## Screening crystals of four elements for a given net spin moment per atom

This section identifies which of 12 crystals of four elements reaches a net spin moment per atom of 1.131 μB to within 0.040 μB. Each candidate is calculated in turn with r2SCAN in VASP 6.6.1. The geometries entering these calculations had been relaxed with PBEsol.

Earlier calculations provide the density of states near the Fermi level of each candidate, listed as follows.

| candidate | DOS within 0.2 eV of the Fermi level (states/eV per atom) |
|---|---|
| CoNiCuRu (F-43m) | 0.5 |
| CdFe4P4S (I4/mmm) | 0.8 |
| CrWCN (I-4m2) | 0.5 |
| FeCo2Ni4Cu (Pmm2) | 0.6 |
| BaFe2SnO6 (P4/mmm) | 0.4 |
| Sr2MnFeO6 (P4/mmm) | 0.1 |
| VAgSeO (Pmm2) | 0.4 |
| LaTiAl2O6 (P-3m1) | 0.3 |
| CeMnSbO (P4/nmm) | 0.7 |
| HfCoIrSi2 (Cmme) | 0.3 |
| LaFe2BiO6 (R32) | 0.3 |
| TiFeSb2O6 (Pmm2) | 0.1 |

Earlier results for crystals of four elements link a higher density of states near the Fermi level to a larger net spin moment per atom in most cases, and the candidates are chosen accordingly.

For BaFe2SnO6, the first candidate, the net spin moment per atom comes out as 0.749 μB. The value is too low. We therefore turn to FeCo2Ni4Cu, whose density of states near the Fermi level is higher at 0.6 states/eV per atom, and obtain 1.134 μB. This matches the target of 1.131 μB, so the search ends with this crystal.